Task for Mg2Si (antifluorite): tune the share of Si replaced by Ge until the transverse speed of sound hits 4.5 km/s, within 0.1 km/s. All runs use PET-OMAD-S in UPET. The only settings we can calculate are 0, 25, 50 and 75 %.

We begin with 25 %, which yields 4.2 km/s. Too low so far, and the direction is unclear from a single run. We add a run at 50 %: 3.9 km/s. From the last two runs a straight line gives roughly 0 %. We take 0 % as the nearest setting. Result: 4.5 km/s. The value is close enough to 4.5 km/s, so the search closes after three runs.